Which of the crystals that contain cadmium has the wanted minimum direct gap

One at a time, 8 crystals that contain cadmium are calculated with PBE0 in VASP 6.6.1 until one has a minimum direct gap of 2.9 eV, within 0.1 eV. Relaxation of the structures was done first, with PBEsol. The candidates, with their known mean atomic mass:

```
candidate,structure,mean atomic mass (u)
HgCdTe2,R3m,142.05
Zn2CdTeSe2,P3m1,88.12
CdO,rock salt,64.20
Cd6TeS5,P31m,80.20
ZnCdTeSe,R3m,96.09
Cd3HgTe2SeS,P3m1,113.01
ZnCdTe2,P3m1,108.25
MgCdSeS,P3m1,61.94
```

In earlier results for crystals that contain cadmium, the minimum direct gap was mostly smaller where the mean atomic mass was higher. This rule, limited to crystals that contain cadmium, informs the selection.

First candidate: HgCdTe2. It gives 1.0 eV. That is too low, so next comes a crystal with a lower mean atomic mass: Cd6TeS5, at 80.20 u. It gives 2.6 eV. A straight line through the last two results puts the target at a mean atomic mass of about 68.60 u. Of those left, CdO comes nearest (64.20 u) and gives 3.0 eV. The crystal matches the target of 2.9 eV, so no further crystals need checking.